Adjusting biaxial strain in the (001) plane to reach a target minimum direct gap in KLiNb2O6 (C2)

This search finds the biaxial strain in the (001) plane that brings the minimum direct gap of KLiNb2O6 (C2) to 3.48 eV, with a tolerance of 0.02 eV. All runs were done with PBEsol in SIESTA. Structural relaxation was done separately, with r2SCAN, ahead of the calculations reported here. For this question, the choice is limited to 0, +0.8, +1.6 and +2.4 %, since those are the only settings at which runs are possible.

At 0 %, the result is 3.57 eV. Starting from an extreme setting, the first result was too high. Settings on that side are exhausted by definition, so we move inward to +1.6 %. The result there is 3.36 eV. Fitting a straight line to the last two runs gives about +0.69 %. The nearest available setting, +0.8 %, yields 3.48 eV. This is acceptably close to the target of 3.48 eV, so the search is complete.